Goal: find, among 11 crystals that contain selenium, one with a Fermi velocity of 6.3 ×10⁵ m/s (±0.2 ×10⁵ m/s). Each candidate is calculated in turn with PBEsol in VASP 6.6.1. All structures had been relaxed with PBE before these runs.

The mean atomic mass is already known for each candidate:

```
candidate          mean atomic mass (u)
Nb2SeS (P-6m2)                       74
Ti2SeS (P-6m2)                       52
CuSbSe2 (R3m)                        86
CdSnTeSe (R3m)                      109
ZnCuSeS (P3m1)                       60
CdNiSe2 (R3m)                        82
LaSe (rock salt)                    109
FeCuSe2 (P3m1)                       69
Hg2TeSe (R-3m)                      152
HgSnTeSe (P4/mmm)                   131
Cd2TeSe (R-3m)                      108
```

For crystals that contain selenium, previous calculations show mean atomic mass and Fermi velocity mostly rising together: a higher mean atomic mass, a higher Fermi velocity. The choice follows from that. The first candidate is CdNiSe2, with a Fermi velocity of 3.1 ×10⁵ m/s. Too low. A higher mean atomic mass should help, so the next candidate is HgSnTeSe, with a mean atomic mass of 131 u. It gives 6.3 ×10⁵ m/s. So this one matches 6.3 ×10⁵ m/s, and the search ends here.